# Finding a target minimum optical phonon frequency among crystals of space group I-4

The goal is a minimum optical phonon frequency of 55 cm⁻¹, with a tolerance of 6 cm⁻¹. We go through 14 crystals of space group I-4 one at a time and calculate the minimum optical phonon frequency with PET-OMAD-S in UPET. For all candidates, the mean atomic mass is available beforehand, as listed below.

```
candidate   mean atomic mass (u)
Si9C                          26
GaAuSnS4                      73
Si9Ge                         33
Al2HgTe4                     109
CdCu2GeTe4                   103
GaInB2N4                      33
ZrSnSe4                       88
In2HgTe4                     134
Be2GeSnP4                     42
Ge5SnPb4                     131
Ga2HgTe4                     121
Cd2SiSnP4                     62
HgAl2Se4                      81
Mg2VGaP4                      37
```

The search draws on earlier results for crystals of space group I-4, which show that a higher mean atomic mass mostly comes with a lower minimum optical phonon frequency.

The first candidate is CdCu2GeTe4, with a minimum optical phonon frequency of 45 cm⁻¹.

This is too low, so the next candidate has a lower mean atomic mass: ZrSnSe4, at 88 u. It gives 44 cm⁻¹.

The result for ZrSnSe4 increases the distance to the target, against expectation from its mean atomic mass. The search proceeds with other candidates. To bring the result up toward the target, we choose a lower mean atomic mass: HgAl2Se4 with 81 u, giving 48 cm⁻¹.

Joining the last two results by a straight line gives a mean atomic mass of roughly 69 u. We take GaAuSnS4 (73 u), the nearest candidate left, and obtain 34 cm⁻¹.

For GaAuSnS4, the rule of thumb fails: the result moves away from the target. The mean atomic mass is therefore only a rough guide, and we keep searching. Since the value is too low, the next choice is Cd2SiSnP4, with a lower mean atomic mass of 62 u. The calculation returns 59 cm⁻¹.

This meets the target of 55 cm⁻¹, and the search stops after five runs.